For PbTeO3 (P2_1/m), we look for the strain along [010] under uniaxial stress that gives an effective electron mass of 1.553 mₑ (within 0.006 mₑ). Calculations with r2SCAN in VASP will tell us. Keep in mind that we cannot pick any setting we like. Runs exist for -2, -1, 0, +1 and +2 % and nothing else.

First try: 0 %. This gives 1.518 mₑ. The value is below the target. With a single point we cannot yet see the direction. We try −1 %. The result is 1.484 mₑ. From a straight line through the last two results, we expect the target near +1.0 %. The nearest setting on offer is +1 %. There we get 1.537 mₑ. Draw a straight line through the last two runs. It reaches the target at about +1.6 %. The nearest available setting is +2 %. It gives 1.554 mₑ. That is within the tolerance, so the search ends.